Finding the pressure that gives LaMnPS (P4/nmm) a set lattice parameter c

The pressure is sought at which the lattice parameter c of LaMnPS (P4/nmm) comes to 9.84 Å (tolerance 0.01 Å). Method: PBEsol in VASP. The search is restricted to the settings 0, 4, 8 and 12 GPa.

At 0 GPa: 9.92 Å.

The value is too high. Since pressure usually shortens the lattice parameters, the next setting is 8 GPa, which gives 9.76 Å.

A straight line through the last two runs reaches the target near 4.0 GPa. The nearest available setting, 4 GPa, gives 9.84 Å.

This is within the tolerance of the target, so the search ends.